## Strain along [0001] under uniaxial stress as a handle on the mean nearest-neighbour distance of Si5Ge (P3m1)

So, for Si5Ge (P3m1), we're looking for the strain along [0001] under uniaxial stress where the mean nearest-neighbour distance comes out at 2.3429 Å, within 0.0010 Å. Each run is a Tersoff calculation in LAMMPS. Our options for the calculation are -2, -1, 0, +1 and +2 %. Any answer has to be one of these.

We start at 0 % and get 2.3588 Å. We are too high at this point. The physics helps here: stretching a crystal usually moves its atoms apart. So we move to -1 %, and that gives 2.3509 Å. A linear estimate from the last two runs points to about -2.0 %. Taking the nearest available setting, -2 %, we get 2.3432 Å. So we are within the tolerance of the target and can stop here.